Goal: find among 14 films with (100) faces that contain antimony one with a work function of 4.10 eV within 0.06 eV. Candidates are calculated one after another using r2SCAN in the unnamed code. The mean nearest-neighbour distance of each candidate is known from earlier calculations. The table below lists them.

| candidate | crystal structure | film | mean nearest-neighbour distance (Å) |
|---|---|---|---|
| LaPd2Sb2(100) | P4/nmm | 4.6 Å | 2.736 |
| InSb(100) | I-4m2 | 11.9 Å | 3.035 |
| Cu3SbSe4(100) | I-42m | 5.6 Å | 2.405 |
| BaSrCa2Sb2O(100) | I4mm | 12.0 Å | 2.768 |
| Sr2Ca2BiSbO(100) | I4mm | 11.9 Å | 2.744 |
| Zr2Sb(100) | I4/mmm | 4.1 Å | 2.938 |
| In3SbTe2(100) | Immm | 6.5 Å | 2.968 |
| InAu3Sb2(100) | I4/mmm | 7.9 Å | 2.761 |
| Cu3Ag3Sb2(100) | – | 9 Å, Ag at the surface | 2.641 |
| Al2InPd6Sb3(100) | – | 8 Å, Al at the surface | 2.636 |
| Ga3Sb2N(100) | I-4m2 | 5.8 Å | 2.294 |
| AlIn2SbP2(100) | I4mm | 5.6 Å | 2.529 |
| ThSbTe(100) | P4/nmm | 6.6 Å | 3.143 |
| ThSb2(100) | P4/nmm | 6.5 Å | 3.124 |

Earlier results for films with (100) faces that contain antimony show a trend. Those with a larger mean nearest-neighbour distance mostly have a smaller work function. This guides the choice of the next candidate.

Candidate 1 is In3SbTe2(100). The calculated work function is 4.39 eV. The value is too high, so the search moves to a larger mean nearest-neighbour distance. ThSb2(100) has 3.124 Å, and its result is 4.10 eV. This crystal fits. The search is complete after two runs.